Sought: the pressure at which GaAlN2 (P-4m2) has a volume per atom of 10.463 Å³, within 0.030 Å³. Calculated with LDA in Quantum ESPRESSO 7.5. The available settings are limited to 0, 4, 8, 12 and 16 GPa.

A first run at 0 GPa yields 10.671 Å³. The value so far is too high. Since pressure lowers the volume per atom, the next run uses 8 GPa, which gives 10.295 Å³.

The last two runs, joined by a straight line, put the target at about 4.4 GPa. The run at 4 GPa, nearest available, gives 10.474 Å³. The result is within the tolerance, and the search stops.

The runs, in the order in which they were carried out, are as follows.

| pressure (GPa) | volume per atom (Å³) |
|---|---|
| 0 | 10.671 |
| 8 | 10.295 |
| 4 | 10.474 |